Among 10 crystals that contain gold, one with a maximum zone-centre phonon frequency without LO shift of 663.2 cm⁻¹ to within 10.0 cm⁻¹ was sought. Candidates were calculated one at a time with PBE in the unnamed code.

Earlier calculations provide the mean nearest-neighbour distance of each candidate, as given in the table below.

| candidate | structure | mean nearest-neighbour distance (Å) |
|---|---|---|
| AlCu2Au | Heusler | 2.641 |
| AuPtSn2 | P-3m1 | 2.786 |
| V3Au | Pm-3n | 2.507 |
| Mn6GaAuC2 | P4/mmm | 2.103 |
| Sc2Nb2AgAu | Cm | 2.965 |
| AuBiO2 | P4mm | 2.313 |
| CoAuSn8 | C222 | 2.729 |
| Co2Au | I4/mmm | 2.506 |
| CsAu3SbCl | P3m1 | 2.779 |
| CsLiAuCl3 | Ama2 | 2.538 |

In earlier results for crystals that contain gold, a larger mean nearest-neighbour distance usually came with a lower maximum zone-centre phonon frequency without LO shift. Candidates were selected with this in mind.

First in line is Co2Au, yielding 246.9 cm⁻¹. Since the value is below the target, the next choice is Mn6GaAuC2, whose mean nearest-neighbour distance is smaller at 2.103 Å. The result is 660.1 cm⁻¹. The search thus ends with this crystal, which meets the target within the tolerance.